**Finding the strain along [0001] under uniaxial stress that gives LaAgO2 (R-3m) a chosen minimum direct gap**

At which strain along [0001] under uniaxial stress does LaAgO2 (R-3m) reach a minimum direct gap of 3.11 eV, within 0.01 eV? We answer this with PBEsol calculations in VASP. We can run at -2, -1, 0, +1 and +2 % only.

A first run at 0 % returns 2.97 eV. That is too low, and one run does not show which way to go, so a second run follows at -1 %. It gives 2.90 eV.

A straight line through the last two runs reaches the target at about +2.0 %. The nearest available setting is +2 %, which gives 3.11 eV. That is close enough to the target of 3.11 eV, and the search stops here.